**Looking through crystals of two elements for the right mean nearest-neighbour distance**

The task here is to pick out, from 15 crystals of two elements, one with a mean nearest-neighbour distance of 2.6317 Å to within 0.0300 Å. The mean nearest-neighbour distance is calculated one crystal after another, using HSE06 in the unnamed plane-wave code. For reference, the mean atomic mass of each candidate, known beforehand:

```
candidate     structure  mean atomic mass (u)
SnO2               C2/m                  50.2
Ga4C3              R-3m                  45.0
TaPd               R-3m                 143.7
Nb8Cr            I4/mmm                  88.4
V7Ru             I4/mmm                  57.2
Rb2O       antifluorite                  62.3
CdSe             P6_222                  95.7
AlAg            WC type                  67.4
CuW                Pmma                 123.7
GaN           rock salt                  41.9
CdS                 R3m                  72.2
ZrN           rock salt                  52.6
MoN             WC type                  55.0
AlCu7            I4/mmm                  59.0
TaV2        cubic Laves                  94.3
```

Earlier results for crystals of two elements show that those with a higher mean atomic mass mostly have a larger mean nearest-neighbour distance as well. That guides which candidate to try. Starting with MoN, the calculated mean nearest-neighbour distance is 2.1623 Å. That's too low, so next is a crystal with a higher mean atomic mass: CdSe, at 95.7 u. It gives 2.6862 Å. The last two results, joined by a straight line, point to a mean atomic mass of about 91.5 u. Among the candidates left, TaV2 is nearest, with 94.3 u, and gives 2.6450 Å. That matches the target of 2.6317 Å, and the search is done after three runs.